A search among crystals that contain magnesium for a prescribed band gap

Objective: one of 15 crystals that contain magnesium with a band gap of 3.65 eV, to within 0.20 eV. Method: PBE in FLEUR MaX-R8.1, one candidate per run. Input structures were relaxed with LDA in a separate step. For guidance, the already known mean atomic mass of the candidates is tabulated below.

```
candidate            mean atomic mass (u)
MgZnSe2 (P3m1)                       61.9
MgTe (P6_3/mmc)                      76.0
Mg5ZnO6 (P-3m1)                      23.6
Mg2PbAsBr3 (P4/mmm)                  81.5
MgZnCu (Imma)                        51.1
Mg2SeS (R3m)                         39.9
MgSc2ZnAl2O8 (Imm2)                  25.8
MgPbSe2 (P3m1)                       97.4
MgTiO3 (P4mm)                        24.0
MgZnF4 (Cmmm)                        27.6
Li6MgCl8 (Fm-3m)                     23.3
MgS (P6_3mc)                         28.2
Mg2PbBiBr3 (P4/mmm)                 100.6
MgBe2As2 (P-3m1)                     38.4
CaMg4O5 (Immm)                       21.7
```

The selection is guided by earlier results for crystals that contain magnesium: in these, the band gap mostly falls as the mean atomic mass rises. Starting with MgTe, the band gap is 0.67 eV. The result is too low. Next is a crystal with a lower mean atomic mass: MgBe2As2, with 38.4 u. It gives 0.36 eV. MgBe2As2 departs from the assumed trend, so factors other than mean atomic mass also contribute. The search continues. To raise the value, the next candidate is CaMg4O5, with a lower mean atomic mass, namely 21.7 u. Its result is 4.53 eV. From a linear fit to the last two results, the target corresponds to a mean atomic mass near 25.2 u. MgSc2ZnAl2O8, at 25.8 u, is calculated next: 4.02 eV. Since the result is too high, the next candidate has a higher mean atomic mass. MgS, with 28.2 u, gives 3.62 eV. With this result, the crystal matching the target of 3.65 eV is found.